Among 11 films that contain fluorine, I looked for one with an ionisation energy of 6.24 eV within 0.20 eV, calculating the ionisation energy with PBEsol in Quantum ESPRESSO for one candidate at a time. The following table gives the previously calculated band gap for each candidate.

```
candidate        crystal structure                     film  band gap (eV)
KCaCO3F(11-20)               P-6m2                    5.1 Å          4.068
SrCaF4(11-20)                 R-3m                    4.0 Å          5.983
MgZnNF(11-20)                P-6m2                    5.3 Å          1.381
CdF2(111)                 fluorite                   15.6 Å          3.032
Sn2IF3(110)                   Cmcm                    4.1 Å          2.753
ZrSiN2F2(010)                 Fdd2                    9.8 Å          2.849
AgF(001)                 rock salt                    4.9 Å          0.182
LaAgF4(11-20)                 R-3m                    6.2 Å          2.701
Sr3Cl2F4(111)                    –  10 Å, Cl at the surface          5.383
Sr10H2N5F3(001)                  –   13 Å, H at the surface          1.319
Sr2NF(001)                       –   13 Å, F at the surface          1.001
```

Earlier results for films that contain fluorine show that those with a larger band gap mostly have a higher ionisation energy. I used this trend to guide the choice of candidates. The search opened with Sn2IF3(110), which yielded 5.68 eV. The value falls short of the target. I therefore chose a candidate with a larger band gap, namely CdF2(111) (3.032 eV), and obtained 8.24 eV. The result lies above the target, which calls for a smaller band gap. I took ZrSiN2F2(010), at 2.849 eV, and its calculation gave 6.17 eV. With this result inside the tolerance, I identified this crystal as the one sought.